The aim is to find, among 13 crystals that contain oxygen, one with a minimum direct gap of 3.2 eV within 0.1 eV. Candidates are calculated one after the other with LDA in VASP.

For each candidate, the formation energy from earlier calculations is given in the table.

| candidate | structure | formation energy (eV/atom) |
|---|---|---|
| MoTeO6 | P4/mbm | −1.70 |
| SrHf2PbO6 | Fm-3m | −3.34 |
| La2AlBiO6 | C2/m | −3.07 |
| ZrHf2TiO8 | P-42m | −3.83 |
| Li2NbBiO6 | R-3 | −2.24 |
| Ca2ZrHfO6 | P4/mmm | −3.57 |
| LuYO3 | P3m1 | −4.03 |
| SrTiAl2O6 | R32 | −3.25 |
| MgSnO3 | P4mm | −2.09 |
| LuTaO4 | Cmc2_1 | −3.52 |
| CaLa2HfO6 | P2_1/c | −3.83 |
| CdSnO2 | P4mm | −1.25 |
| La2GaInO6 | R-3 | −2.97 |

Earlier results for crystals that contain oxygen show that those with a higher formation energy mostly have a smaller minimum direct gap. This trend guides the choice of candidates.

1. We start with LuTaO4, which gives 3.7 eV.
2. The result exceeds the target. The next candidate therefore has a higher formation energy: SrTiAl2O6 (−3.25 eV/atom), which gives 1.9 eV.
3. From a straight line through the two latest results, the target corresponds to a formation energy of roughly −3.44 eV/atom. Among the remaining crystals, SrHf2PbO6 (−3.34 eV/atom) is closest. Its result is 3.2 eV.

This result lies within the tolerance, so this crystal is the one looked for.